Question: at which strain along [0001] under uniaxial stress does the band gap of BN (P6_3/mmc) reach 3.439 eV, within 0.008 eV? Calculations with LDA in GPAW answer it. Relaxation of the structures was done earlier, with rev-vdW-DF2. Runs are available only at -1.5, -0.75, 0, +0.75 and +1.5 %.

The first run is at 0 %. It gives 3.361 eV.

That is too low. One run does not show which way to go. A second run is made at −0.75 %. It gives 3.324 eV.

A straight line through the last two runs reaches the target at about +1.58 %. The nearest setting available is +1.5 %. It gives 3.442 eV.

This is within the tolerance. The search ends.